At which share of Hf replaced by Zr does the volume per atom of HfNbN2 (P-6m2) come to 11.16 Å³, within 0.01 Å³? We determine this with r2SCAN in the unnamed code. The available settings are 0, 25, 50, 75 and 100 %, and no others.

The first run, at 50 %, gives 11.20 Å³. The value is too high. With only one run we cannot tell the direction, so we try 25 % as well and obtain 11.16 Å³. The value falls within the tolerance, and the search concludes here.